Which of 12 crystals that contain cadmium has an elastic constant C12 of 63 GPa, within 5 GPa? We calculate the elastic constant C12 one candidate at a time with r2SCAN in the unnamed code. Earlier calculations give the volume per atom of each candidate. They are listed below.

| candidate | structure | volume per atom (Å³) |
|---|---|---|
| CdSnO3 | R3c | 12.39 |
| ZnCd3Te2Se2 | P3m1 | 30.39 |
| CsCd4P3 | R-3m | 26.32 |
| Ga2CdS4 | I-4 | 22.85 |
| MgCdO2 | P3m1 | 14.00 |
| MgCdSe2 | P-4m2 | 27.52 |
| Cd2TeSe | R3m | 31.97 |
| CdF2 | fluorite | 13.04 |
| CdSnO3 | R32 | 12.89 |
| ScCd | CsCl type | 21.84 |
| Cd3Cu | Cu3Au type | 18.33 |
| In2CdSe4 | I-4 | 29.39 |

In crystals that contain cadmium, a lower elastic constant C12 mostly goes with a larger volume per atom, according to earlier results. This guides the search. We start with CdSnO3 (R3c), which gives 152 GPa. The value is above the target. We move to a larger volume per atom and try CsCd4P3 (26.32 Å³), which gives 36 GPa. From the last two results, a straight line gives about 23.08 Å³ for the volume per atom. We take Ga2CdS4 (22.85 Å³) and get 29 GPa. The result for Ga2CdS4 moved away from the target, against the rule of thumb. So the volume per atom is not all that counts. We continue. Since the result is too low, the next candidate has a smaller volume per atom: Cd3Cu, at 18.33 Å³, giving 66 GPa. That matches 63 GPa. The search ends after four runs.